Dependence of the ionisation energy of ZnSe (wurtzite) on the thickness of a film with (10-10) faces

The aim is to find the thickness of a film with (10-10) faces at which the ionisation energy of ZnSe (wurtzite) reaches 6.39 eV, within 0.01 eV. Calculations with HSE06+D3(BJ) in VASP are used to answer this. The crystal structures were relaxed beforehand with a different method, PBE. Calculations are available only at the settings 3.5, 7, 10.5 and 14 Å.

Starting at 10.5 Å, the calculation produces 6.32 eV. A second point is needed, as the value is too low but one run cannot show which way to go. At 14 Å, the result is 6.31 eV. The last step went in the wrong direction, so the next run is made on the other side, at 7 Å. It gives 6.34 eV. Since the previous step was in the right direction but too short, the search goes further, to 3.5 Å, where the result is 6.39 eV. That result is within the tolerance, and the search is complete after four runs.